Our goal here: a shortest interatomic distance of 2.342 Å for TiSi2 (Cmcm), within 0.005 Å, by choosing the right pressure. All runs are done with PBE in the unnamed plane-wave code. The available settings are -1, 0, 1.8, 4.2, 9, 18, 30, 45 and 60 GPa. Nothing in between can be computed.

The first run, at 0 GPa, gives 2.404 Å.
We know that pressure usually brings the atoms closer together. With the current value too high, that points towards 9 GPa, and the run there gives 2.381 Å.
A linear estimate from the last two runs points to about 24.3 GPa. We take 30 GPa, the closest available setting, and get 2.341 Å.
The result lies within the tolerance, which completes the search.

The following table gives each run mentioned so far, in the order in which it was made.

```
pressure (GPa)  shortest distance (Å)
0                               2.404
9                               2.381
30                              2.341
```